Which of the crystals of space group Imm2 has the target longitudinal speed of sound?

We look for a crystal with a longitudinal speed of sound of 5.049 km/s, give or take 0.060 km/s, among 11 crystals of space group Imm2. The longitudinal speed of sound is computed for one candidate after another, with EAM in LAMMPS 22 Jul 2025.

The table below lists the volume per atom for each candidate, taken from earlier calculations.

| candidate | volume per atom (Å³) |
|---|---|
| Co2NiCu | 11.3 |
| TiTaMo2 | 16.6 |
| Fe2CoNi2 | 11.2 |
| CoCu3Pt3 | 12.9 |
| Ni2PdPt2 | 13.3 |
| CoNi2Cu4 | 11.4 |
| TiAg3 | 17.4 |
| FeCoPd | 12.7 |
| TiAu7Pt | 17.0 |
| Ni3Pd | 12.1 |
| Co3Pd | 12.2 |

For crystals of space group Imm2, earlier calculations suggest that the volume per atom and the longitudinal speed of sound tend to move in opposite directions: a larger volume per atom mostly means a lower longitudinal speed of sound. That guides which candidate to try.

We start with Ni2PdPt2, which gives a longitudinal speed of sound of 4.258 km/s.

Too low a value calls for a smaller volume per atom. The candidate Co2NiCu, with 11.3 Å³, is calculated next and gives 5.369 km/s.

Following a straight line through the two latest results, we aim for a volume per atom of about 11.9 Å³. That points to Ni3Pd (12.1 Å³), which gives 4.762 km/s.

A straight line through the last two results puts the target at a volume per atom of about 11.7 Å³. Of the candidates left, CoNi2Cu4 comes nearest (11.4 Å³), and it gives 5.034 km/s.

That meets the target: CoNi2Cu4 gives 5.034 km/s, close enough to 5.049 km/s. This took four runs.